Picking one of the crystals that contain gallium by its estimated Vickers hardness

The search covers 12 crystals that contain gallium, looking for an estimated Vickers hardness of 5.4 GPa within 0.3 GPa. I calculated the estimated Vickers hardness for one candidate at a time, with PBEsol in VASP 6.6.1.

Earlier calculations give the formation energy for every candidate, listed here:

```
candidate,structure,formation energy (eV/atom)
AlGa3InP5,R3m,-0.3765
AlGa3P3N,R3m,-0.3880
Ga4Sb3P,Pmm2,-0.1562
AlGaIn2As2P2,Fmm2,-0.2922
Ga6As5N,P31m,-0.2801
Al5GaN6,P31m,-1.3691
Ga3In2Sb5,Imm2,-0.0885
AlGa4As4P,Imm2,-0.3562
Ga2In2Sb3As,Pmm2,-0.1082
Al2Ga2AsP3,Amm2,-0.4503
AlGa2BP2N2,Pm,-0.4134
Ga4SbAs2P,P-42m,-0.2495
```

For crystals that contain gallium, earlier results suggest a trend: the formation energy and the estimated Vickers hardness tend to move in opposite directions, so those with a higher formation energy mostly have a lower estimated Vickers hardness. This guides which one to pick.

The search begins with Al5GaN6. Its estimated Vickers hardness is 17.7 GPa.

That is too high, so the next candidate should have a higher formation energy: AlGaIn2As2P2, with a formation energy of −0.2922 eV/atom. It gives 5.4 GPa.

This is close enough to the target of 5.4 GPa, so the search ends here, after two runs.